Adjusting biaxial strain in the (0001) plane to reach a specified band gap in GaIn3Se3S (P3m1)

For GaIn3Se3S (P3m1), the biaxial strain in the (0001) plane is varied until the band gap comes to 0.8 eV, within 0.1 eV. The calculations use LDA in SIESTA 5.4.2. Runs are possible at -3, -1.5, 0 and +3 % only.

Starting at 0 % gives 0.3 eV. Since one run cannot show the direction, and the value is below the target, the next run is at +3 %. It yields 0.0 eV.

Wrong direction. The next run, at −3 %, lies on the opposite side and yields 0.9 eV. This is within the tolerance, and the search ends after three runs. Exactly 0.8 eV corresponds to roughly −2.50 %, interpolated between the runs.

The table lists every run above in the order of execution.

| strain (%) | band gap (eV) |
|---|---|
| 0 | 0.3 |
| 3 | 0.0 |
| −3 | 0.9 |